My aim was to find the share of Ag replaced by Cd for which the lattice parameter a of ZnAg (CsCl type) comes to 3.1646 Å with an accuracy of 0.0060 Å. I did this with PBEsol in VASP 6.6.1. My calculations are limited to the settings 0, 37.5, 50, 75 and 100 %.

I began with a run at 100 %, which gave 3.2975 Å. Since I had started at one end of the range and the result was too high, I could only move in one direction. I chose 75 % next, and it gave 3.2364 Å.

The straight line through the two most recent points meets the target at about 46 %, so I chose 50 % as the nearest possible setting. This gave 3.1805 Å. I drew a straight line through my last two results, which crosses the target near 43 %. The nearest setting available was 37.5 %, giving 3.1661 Å. That is close enough to the target of 3.1646 Å, and the search ended after four runs.